Which biaxial strain in the (0001) plane gives CdCl2 (R-3m) a volume per atom of 24.69 Å³, within 0.04 Å³? We address this with PBE+D3(BJ) calculations in CP2K. Calculations are available only at -1.2, 0, +1.2 and +2.4 %.

We start at +2.4 %. This gives 25.60 Å³. The result to date is too high. The next step follows from the fact that stretching a crystal usually gives it more volume. Setting +1.2 % gives 25.32 Å³. We draw a straight line through the last two results. It reaches the target at about −1.5 %. At −1.2 %, the nearest option, we obtain 24.71 Å³. The target, 24.69 Å³, is thus met within the tolerance. In total the search took three runs.